**Screening crystals of space group Cm for a set minimum optical phonon frequency**

Here we ask which of 13 crystals of space group Cm comes within 2.0 cm⁻¹ of a minimum optical phonon frequency of 90.8 cm⁻¹. Calculations with PET-MAD-S 1.6 in UPET are run for one candidate after another.

From earlier calculations, we already know the bulk modulus of each candidate. The table below lists these values.

| candidate | bulk modulus (GPa) |
|---|---|
| La2Ga3Ir2Sb3 | 85.25 |
| In4SbP2N | 68.05 |
| TiRuCN | 222.77 |
| Sc3AlGa3N7 | 217.91 |
| Ga6Sb3As2P | 57.37 |
| Hf4TeSe2S5 | 45.02 |
| MgCd3Se2S2 | 53.91 |
| Al5As4P | 69.97 |
| Ga6SbN5 | 130.08 |
| Si11Pb | 78.11 |
| ZrWN | 241.72 |
| Al2GaBSb4 | 60.11 |
| ZrTa2Nb3N6 | 242.73 |

Earlier results for crystals of space group Cm show that those with a higher bulk modulus mostly have a higher minimum optical phonon frequency as well. We use this to guide the choice among the candidates.

First up is Ga6SbN5. Its minimum optical phonon frequency is 66.8 cm⁻¹.

The value lies below the target, so we turn to Sc3AlGa3N7, whose bulk modulus of 217.91 GPa is higher. It comes out at 82.3 cm⁻¹.

We are too low, which points to a crystal with a higher bulk modulus. With 241.72 GPa, ZrWN fits, and it gives 90.3 cm⁻¹.

ZrWN comes out at 90.3 cm⁻¹, which meets the target, so we can stop here after three runs.